**Finding a target estimated Vickers hardness within crystals that contain phosphorus**

Here 14 crystals that contain phosphorus are searched for an estimated Vickers hardness of 4.30 GPa, within 0.08 GPa. GFN1-xTB runs in tblite 0.8.0 take them one after another. Earlier calculations give the bulk modulus of each candidate:

\begin{tabular}{lrr}
\hline
candidate & structure & bulk modulus (GPa) \\
\hline
Ga5InAs3P3 & P31m & 65.50 \\
Al5Ga2InAs6P2 & Pm & 65.02 \\
Al3Ga5As4P4 & Cm & 58.28 \\
Al2AsP & Cm & 68.91 \\
Al3GaIn2P6 & Cm & 70.27 \\
Ga4In2As3P3 & Cm & 66.70 \\
AlGa3InAsP4 & Cm & 69.28 \\
Al2GaIn2P5 & Cm & 70.96 \\
Al4As2PN & I-4 & 74.24 \\
Al4Ga2AsP5 & Cm & 66.17 \\
Al5GaP6 & P31m & 66.88 \\
In5As2P3 & C2 & 61.24 \\
Al5Ga3As4P4 & Cm & 49.15 \\
Al3As2P & P3m1 & 68.30 \\
\hline
\end{tabular}

Among crystals that contain phosphorus, those with a higher bulk modulus mostly have a higher estimated Vickers hardness, according to earlier results. The choice follows that.

1. First up: Ga5InAs3P3. Result: 4.95 GPa.
2. The last result is above the target, so the search moves to a lower bulk modulus. In5As2P3, with 61.24 GPa, gives 3.13 GPa.
3. Linear estimate from the last two results: a bulk modulus near 63.98 GPa. Of the remaining candidates, Al5Ga2InAs6P2, at 65.02 GPa, comes nearest. Result: 4.29 GPa.

With this result, the crystal sought is identified.